At which pressure does the lattice parameter b of TaVO5 (P2/m) come to 3.640 Å, within 0.005 Å? Calculations with r2SCAN, run in VASP 6.6.1, are used to answer this. No settings other than 0, 2.5, 5 and 10 GPa are available for runs.

At 5 GPa, the first result is 3.623 Å. The value so far is too low. Since pressure usually shortens the lattice parameters, 0 GPa was run next. It gave 3.683 Å. The last two runs, joined by a straight line, point to about 3.6 GPa. At 2.5 GPa, the nearest available, 3.650 Å is obtained. The results of 2.5 GPa and 5 GPa, two neighbouring settings, lie on either side of 3.640 Å. Neither is within the tolerance, so no setting is found. The nearer result is that of 2.5 GPa, 3.650 Å. Interpolating linearly gives an estimate of about 3.4 GPa.